This entry searches 12 crystals of space group R-3m that contain nickel for a density of states near the Fermi level of 1.37 states/eV per atom, allowing a deviation of 0.04 states/eV per atom. Each candidate is calculated separately with PBEsol in the unnamed code.

The following table gives the mean atomic mass of every candidate, which is available beforehand:

```
candidate,mean atomic mass (u)
FeNiSi4,37.8
Ni3Au2,114.0
NiAuO2,71.9
Hf2Al3Ni,82.8
NiCuO2,38.6
CoNiO2,37.4
Fe2Ni2Pt,84.8
Ni2Cu3,61.6
NiAgO2,49.6
MnCoNi6,58.3
AlCoNi2,50.8
In2Ni3S2,67.1
```

The choice follows a trend seen in earlier results for crystals of space group R-3m that contain nickel, in which a higher mean atomic mass mostly goes with a higher density of states near the Fermi level.

The search begins with Fe2Ni2Pt. Its density of states near the Fermi level is calculated to be 0.83 states/eV per atom. This is too low, so a crystal with a higher mean atomic mass is taken next: Ni3Au2, whose mean atomic mass is 114.0 u. It gives 1.35 states/eV per atom. The search thus ends with this crystal, whose value matches the target of 1.37 states/eV per atom within the tolerance.